From a pool of 14 crystals of space group I-4, one candidate at a time is calculated with GLLB-SC in GPAW, with the goal of finding a band gap of 7.92 eV to within 0.20 eV. The geometries used here were obtained from earlier relaxations with PBEsol.

Known values of the mean atomic mass for all candidates are summarised as follows.

```
candidate   mean atomic mass (u)
HfSi5N8                     30.8
GaPO4                       27.4
ZnHgSnS4                    73.3
LiSiBO4                     15.7
AlAsO4                      27.7
CdGePbSe4                  101.2
K2BaGeO4                    44.0
ZrTiS4                      44.6
HfTiS4                      59.1
Ga2CdSe4                    81.1
LiIn2CuTe4                 101.3
HfSi4C5                     35.1
Y2WSiO8                     43.1
Ge5SnN8                     42.4
```

Among crystals of space group I-4, previous calculations show that a higher mean atomic mass generally accompanies a smaller band gap. The selection is informed by this correlation.

The initial calculation, for ZrTiS4, returns a band gap of 2.84 eV. Since the result lies below the target, the next candidate should have a lower mean atomic mass. The choice is GaPO4 (27.4 u), giving 8.42 eV. Joining the two most recent results with a straight line indicates a mean atomic mass of roughly 28.9 u. AlAsO4, at 27.7 u, is the closest remaining choice and returns 7.95 eV. As this matches the target within the tolerance, the crystal sought has been found and the search terminates.